Tuning the lattice parameter c of ZrSnSe4 (Cmmm) by pressure

Which pressure gives ZrSnSe4 (Cmmm) a lattice parameter c of 3.8947 Å, within 0.0050 Å? This is determined with PBEsol in VASP 6.6.1. The available settings are limited to 0, 1.5, 3, 4.5 and 6 GPa.

A first run at 0 GPa yields 3.9177 Å. The value so far is too high. Since pressure usually shortens the lattice parameters, the next run uses 1.5 GPa, which gives 3.8926 Å. This meets the target within the tolerance. The search ends after two runs.